Screening crystals of space group R3m that contain oxygen for a prescribed volume per atom

Which of the 17 crystals of space group R3m that contain oxygen has a volume per atom of 9.3 Å³? A result within 0.4 Å³ is accepted, and the volume per atom is obtained for each candidate separately from PBE calculations in VASP. Below, each candidate is listed together with its known mean atomic mass.

<table>
<tr><th>candidate</th><th>mean atomic mass (u)</th></tr>
<tr><td>NaNO3</td><td>17.0</td></tr>
<tr><td>MgGa2O4</td><td>32.5</td></tr>
<tr><td>ZrRuPb2O6</td><td>70.3</td></tr>
<tr><td>Mg3Zn4O7</td><td>31.9</td></tr>
<tr><td>MgHfTiPbO6</td><td>55.4</td></tr>
<tr><td>Zn3Ga2O6</td><td>39.2</td></tr>
<tr><td>Al4Bi3AsO12</td><td>50.1</td></tr>
<tr><td>LuGaFeO4</td><td>52.1</td></tr>
<tr><td>AlAgSeO</td><td>57.5</td></tr>
<tr><td>FeRuO3</td><td>41.0</td></tr>
<tr><td>MgCu2O4</td><td>30.8</td></tr>
<tr><td>AgRuSO</td><td>64.2</td></tr>
<tr><td>LuFeNiO4</td><td>50.5</td></tr>
<tr><td>MgZn2Cu2O5</td><td>36.2</td></tr>
<tr><td>Al2O3</td><td>20.4</td></tr>
<tr><td>TiSnPb2O6</td><td>67.7</td></tr>
<tr><td>MgSn7O8</td><td>61.5</td></tr>
</table>

Earlier results for crystals of space group R3m that contain oxygen show that those with a higher mean atomic mass mostly have a larger volume per atom. This is used to guide the choice of the next candidate. The search is begun with LuGaFeO4, for which 12.3 Å³ is obtained. As the result is too high, MgZn2Cu2O5 is taken next, its mean atomic mass of 36.2 u being lower. The calculation gives 12.1 Å³. A value above the target calls for a crystal with a lower mean atomic mass. The choice falls on Al2O3 (20.4 u), which yields 9.3 Å³. This result is within the tolerance of the target, so the search among the crystals is complete.